To find which of 11 crystals that contain manganese reaches a maximum atomic spin moment of 2.93 μB within 0.10 μB, we ran PBE calculations in VASP, one candidate at a time.

The density of states near the Fermi level of each candidate was already known from earlier calculations and is listed below.

| candidate | DOS within 0.2 eV of the Fermi level (states/eV per atom) |
|---|---|
| MnFeCoNi (P4mm) | 0.9 |
| MnNiGeSn (F-43m) | 0.9 |
| Mn2NiAuSb2 (R3m) | 0.2 |
| MnMo (R-3m) | 1.2 |
| MnFe2Pd3 (P4/mmm) | 0.7 |
| Mn3Al (Fm-3m) | 1.3 |
| Mn2FeSiC (P4/mmm) | 0.8 |
| MnAl4Cu (I422) | 0.4 |
| RbMnTe2 (I-4m2) | 0.4 |
| Mn3Co2Pt5 (P2/m) | 0.8 |
| MnFeCo3Ni3 (P-4m2) | 1.1 |

We used a trend from earlier results for crystals that contain manganese: those with a higher density of states near the Fermi level mostly have a smaller maximum atomic spin moment.

First calculated was MnMo, with a maximum atomic spin moment of 1.85 μB.

Since the result was too low, we chose MnFeCoNi, with a lower density of states near the Fermi level (0.9 states/eV per atom). Its result was 3.33 μB.

The value was above the target. We moved to a higher density of states near the Fermi level and took MnFeCo3Ni3 (1.1 states/eV per atom), which gave 2.90 μB.

This crystal met 2.93 μB, which ended the search after three runs.